Finding a target band gap among crystals of space group R3m that contain oxygen

We look for a band gap of 4.7 eV, within 0.1 eV, among 9 crystals of space group R3m that contain oxygen. Each candidate is calculated separately. The method is WC, the program ABINIT 10.8.3. We did not relax the structures again. They had been relaxed with PBEsol before. For each candidate we already know the mean atomic mass:

```
candidate  mean atomic mass (u)
LiCNO                     12.24
ZrTiPb2O6                 64.95
ZnAlGaO4                  32.30
NaCNO                     16.25
MgScGaO4                  29.00
KCNO                      20.28
AlInO3                    37.96
AgCNO                     37.47
MgZnO2                    30.42
```

The mean atomic mass helps us here. In earlier results for crystals of space group R3m that contain oxygen, crystals with a higher mean atomic mass mostly had a smaller band gap.

The search begins with MgZnO2, which gives 1.7 eV. The value is below the target. Next comes LiCNO, whose mean atomic mass is lower at 12.24 u. The result is 4.7 eV. So this is the crystal we were looking for.